**Films that contain lead screened for ionisation energy**

Target: an ionisation energy of 4.907 eV, within 0.100 eV. Candidates: 10 films that contain lead. Method: HSE06@PBE in GPAW 26.7.0, one candidate per run. All calculations used geometries relaxed beforehand with PBEsol. Values of band gap for each candidate, from earlier calculations, are listed below.

| candidate | crystal structure | film | band gap (eV) |
|---|---|---|---|
| CdPb3Te4(100) | C2/m | 7.3 Å | 0.766 |
| Pb2TeS(11-20) | P3m1 | 4.3 Å | 1.630 |
| PbTe(110) | rock salt | 13.7 Å | 1.150 |
| GePbSeS(100) | Pmn2_1 | 8.0 Å | 1.384 |
| Si2PbC3(11-20) | P3m1 | 9.9 Å | 0.885 |
| Ge2SnPb3Te6(110) | – | 10 Å, Ge at the surface | 0.642 |
| SrPbF4(11-20) | R-3m | 4.1 Å | 6.478 |
| CdPbSeS(11-20) | R3m | 4.0 Å | 2.461 |
| Pb2P2S7(001) | C2 | 14.6 Å | 2.556 |
| Sn3PbO8(010) | Cmmm | 10.3 Å | 1.389 |

For films that contain lead, earlier results indicate that a larger band gap mostly goes with a higher ionisation energy. The next candidate is chosen on this basis.

The search starts with CdPb3Te4(100), which gives 4.475 eV. The result falls short of the target. The next candidate has a larger band gap: GePbSeS(100) (1.384 eV), which gives 5.021 eV. From a straight line through the two most recent results, the target lies at a band gap of about 1.255 eV. The next run is therefore PbTe(110) (band gap 1.150 eV), giving 4.925 eV. The crystal therefore matches the target, and no further candidates are needed.